We look for the share of Ga replaced by Al that brings the mean nearest-neighbour distance of ZnGa4CdO8 (F-43m) to 1.9510 Å (tolerance 0.0030 Å), using PBEsol in VASP. Runs are possible only at 0, 25, 50, 75 and 100 %.

Starting at 0 %, the calculation returns 2.0045 Å.

The first run sits at an end of the available range, and its value is too high. This leaves settings on one side only. The next run uses 25 % and gives 1.9671 Å.

The step moves toward the target but stops short, so we go further, to 75 %, and obtain 1.9453 Å.

The runs at 25 % and 75 % enclose the target. Between them lies 50 %, which gives 1.9520 Å.

That is within the tolerance. The search ends after four runs.